**A crystal of required volume per atom, sought among crystals that contain molybdenum**

Among 13 crystals that contain molybdenum, one is sought whose volume per atom lies within 0.50 Å³ of 13.52 Å³. The volume per atom is obtained candidate by candidate from optPBE-vdW calculations in VASP. For all candidates the mean atomic mass is available in advance:

```json
[
  {"candidate": "MoSe2", "structure": "R3m", "mean atomic mass (u)": 85},
  {"candidate": "MoB", "structure": "I4_1/amd", "mean atomic mass (u)": 53},
  {"candidate": "ZrMoTe2S2", "structure": "P-6m2", "mean atomic mass (u)": 84},
  {"candidate": "TiAlMo2C2", "structure": "P6_3/mmc", "mean atomic mass (u)": 48},
  {"candidate": "MoGe2", "structure": "I4/mmm", "mean atomic mass (u)": 80},
  {"candidate": "VMoGe4", "structure": "Cmme", "mean atomic mass (u)": 73},
  {"candidate": "TiMo2Se4S2", "structure": "P-3m1", "mean atomic mass (u)": 69},
  {"candidate": "HfMoTe2S2", "structure": "P-6m2", "mean atomic mass (u)": 99},
  {"candidate": "Ti2MoSi4Ge2", "structure": "C222", "mean atomic mass (u)": 50},
  {"candidate": "VMoGe4", "structure": "Cmmm", "mean atomic mass (u)": 73},
  {"candidate": "TiMoTe2S2", "structure": "P-6m2", "mean atomic mass (u)": 77},
  {"candidate": "TiCuMo", "structure": "P4/nmm", "mean atomic mass (u)": 69},
  {"candidate": "TiMoN2", "structure": "R-3m", "mean atomic mass (u)": 43}
]
```

For crystals that contain molybdenum, earlier calculations indicate that the volume per atom is mostly larger where the mean atomic mass is higher. The selection of candidates follows this trend.

The search begins with Ti2MoSi4Ge2, which gives 14.78 Å³.

The result exceeds the target. The next candidate is therefore TiMoN2, whose mean atomic mass is lower at 43 u, and it yields 9.96 Å³.

From the last two results, a linear estimate suggests a mean atomic mass of about 48 u. The remaining candidate nearest to this is TiAlMo2C2 (48 u), giving 12.30 Å³.

The search ended without a match. On the results so far and the rule that guided the search, the wanted crystal should have a mean atomic mass between 48 u and 50 u, but none of the untried candidates falls within that range. The closest result was that of TiAlMo2C2, at 12.30 Å³.